The question here is what share of Si replaced by Sn brings the band gap of Si3Ge3N8 (C2) to 1.9 eV, to within 0.1 eV. Calculations with PBEsol in the unnamed code answer it. Calculations were possible at 0, 33.3, 66.7 and 100 %, and at no other settings.

The first calculation, at 0 %, gives 2.9 eV. The value from the first run is too high, and that run used the end setting of the range. So the only settings worth trying are on the opposite side. With 66.7 % the result is 1.3 eV.

A straight line through the last two runs reaches the target at about 42 %. The nearest available setting is 33.3 %, which gives 1.9 eV. Good enough. The search ends here, after three runs in total.

A summary of each run follows, listed in the order it was done.

```
share replaced (%)  band gap (eV)
0                             2.9
66.7                          1.3
33.3                          1.9
```